**Searching films with (010) faces that contain germanium for a target density of states near the Fermi level**

Which of 8 films with (010) faces that contain germanium has a density of states near the Fermi level of 0.448 states/eV per atom, within 0.010 states/eV per atom? The density of states near the Fermi level is calculated for one candidate at a time. The calculations use LDA in VASP 6.6.1.

For each candidate, the mean nearest-neighbour distance has already been calculated. The values are collected below.

<table>
<tr><th>candidate</th><th>crystal structure</th><th>film</th><th>mean nearest-neighbour distance (Å)</th></tr>
<tr><td>TiGe2(010)</td><td>Fddd</td><td>10.7 Å</td><td>2.5781</td></tr>
<tr><td>Ti2Si3Ge(010)</td><td>–</td><td>8 Å, Ge at the surface</td><td>2.4919</td></tr>
<tr><td>CoNiSiGe(010)</td><td>Pmc2_1</td><td>11.5 Å</td><td>2.2401</td></tr>
<tr><td>NiPdSiGe(010)</td><td>Pmc2_1</td><td>5.9 Å</td><td>2.3267</td></tr>
<tr><td>W2MoSi5Ge(010)</td><td>Fmm2</td><td>6.8 Å</td><td>2.5208</td></tr>
<tr><td>TiSiGe(010)</td><td>Fdd2</td><td>8.6 Å</td><td>2.5353</td></tr>
<tr><td>NiGe(010)</td><td>Pnma</td><td>6.8 Å</td><td>2.2968</td></tr>
<tr><td>Ni2SiGe(010)</td><td>Pmc2_1</td><td>16.8 Å</td><td>2.2639</td></tr>
</table>

The choice is guided by earlier results. In films with (010) faces that contain germanium, the mean nearest-neighbour distance and the density of states near the Fermi level mostly rise together. A larger mean nearest-neighbour distance points to a higher density of states near the Fermi level.

1. The first calculation is for Ni2SiGe(010). It gives a density of states near the Fermi level of 0.412 states/eV per atom.
2. The result is below the target. A crystal with a larger mean nearest-neighbour distance is needed. NiGe(010) has a mean nearest-neighbour distance of 2.2968 Å, and it gives 0.453 states/eV per atom.

That is close enough to 0.448 states/eV per atom. So this crystal is the answer. It took two runs.